Biaxial strain in its plane as a handle on the effective electron mass of ZrSeS (single layer)

Using LDA in SIESTA, we vary the biaxial strain in its plane for ZrSeS (single layer) until its effective electron mass comes to 0.462 mₑ, within 0.006 mₑ. Keep in mind that runs can be done only at 0, +1, +2 and +3 %.

Our first run is at 0 %. It yields 0.379 mₑ. Since the first run already used a setting at the edge of the range and gave too low a value, only one direction is left. The run with +1 % gives 0.418 mₑ. A linear estimate from the last two runs puts the target near +2.1 %. We run at +2 %, the closest setting available, and get 0.459 mₑ. The result lies within the tolerance, and the search is done after three runs.